### Finding the pressure at which PdAsSe (Immm) reaches a set volume per atom

Aim: find the pressure at which the volume per atom of PdAsSe (Immm) reaches 15.6 Å³, within 0.1 Å³. Calculations with PBE+D3(BJ) in VASP answer this. Runs are possible only at 0, 5, 10 and 20 GPa.

Run 1 is at 0 GPa. It gives 17.9 Å³. Result so far: too high. From physics, pressure lowers the volume per atom. The search therefore continues with 10 GPa, which gives 16.6 Å³. The last two runs define a straight line. It meets the target near 17.7 GPa. The closest setting is 20 GPa, which gives 15.6 Å³. This lies within the tolerance. The search is complete after three runs.